Which of 10 crystals that contain oxygen has a density of 6.9 g/cm³, within 0.2 g/cm³? The density is calculated with SevenNet-0+D3(BJ) in SevenNet 0.13.0, one candidate at a time.

Known mean atomic masses of the candidates:

```
candidate    structure  mean atomic mass (u)
NaTi2BiO6        Fm-3m                    42
AlGaO3              Cc                    29
LiLa4AgO8         Cmmm                    57
Zr2TiPb3O9          Pm                    66
Mg2H2O3          P-3m1                    14
Ca2NbBiO6         Amm2                    48
Na2AsPH8O10         Pm                    15
BaTiO3            Amm2                    47
KScSn2O6          Amm2                    42
MgSnO2              Cm                    44
```

In earlier results for crystals that contain oxygen, the density is mostly higher where the mean atomic mass is higher. This was taken as a guide for the search among crystals that contain oxygen.

AlGaO3 is calculated first: 3.5 g/cm³. Below target, hence a candidate with a higher mean atomic mass: Zr2TiPb3O9 (mean atomic mass 66 u) gives 7.7 g/cm³. The target corresponds, by a straight line through the two latest results, to a mean atomic mass of about 59 u. LiLa4AgO8 is closest at 57 u. It gives 6.9 g/cm³. This result meets the target of 6.9 g/cm³, so the crystal sought has been found, after three runs.